# Search among crystals that contain indium by shear modulus

Which of 11 crystals that contain indium has a shear modulus of 32.78 GPa, within 3.00 GPa? The shear modulus is calculated for one candidate at a time with LDA in GPAW. Earlier calculations give the following values of formation energy for the candidates.

| candidate | structure | formation energy (eV/atom) |
|---|---|---|
| Ti3InC | Pm-3m | −0.649 |
| AlGaIn2Sb4 | P-42m | −0.110 |
| In4SbP3 | I-42m | −0.172 |
| GaInSb2 | P-4m2 | −0.105 |
| AlGaIn2Sb4 | Pmm2 | −0.108 |
| YAlIn2N4 | P2/m | −0.762 |
| TiInCu2 | Heusler | −0.184 |
| InTlSe2 | I4/mcm | −0.470 |
| GaInAs2 | P3m1 | −0.227 |
| AlIn2SbAs2 | P3m1 | −0.180 |
| GaInS3 | R3c | −0.664 |

Earlier results for crystals that contain indium show that those with a higher formation energy mostly have a lower shear modulus. This guides the choice of candidates. The search begins with Ti3InC, which gives 102.28 GPa. With the value above the target, GaInSb2 is tried next for its higher formation energy of −0.105 eV/atom. The result is 25.20 GPa. A straight line through the last two results puts the target at a formation energy of about −0.158 eV/atom. Of the candidates left, In4SbP3 comes nearest (−0.172 eV/atom), and it gives 30.73 GPa. Since the result falls within the tolerance of the target, this crystal is the answer and the search ends.